I wanted to find the biaxial strain in the (001) plane at which BaSrTi2O6 (Amm2) has a minimum direct gap of 2.68 eV (tolerance 0.03 eV), so I ran VASP 6.6.1 with PBE at several settings. The settings available to me are -3, -1.5, 0, +1.5 and +3 %, and nothing in between.

I began with 0 %, which gave 2.23 eV.

This was too low. To see which way the value moves, I ran -1.5 % as well and got 2.61 eV.

That moved toward the target, though not enough. I continued to -3 % and got 2.74 eV.

I could not find a setting within the tolerance. The target, 2.68 eV, lies between what I got for -3 % and for -1.5 %, which are next to each other in the list. -3 % is closer, with 2.74 eV, and linear interpolation suggests the target would be reached near -2.3 %.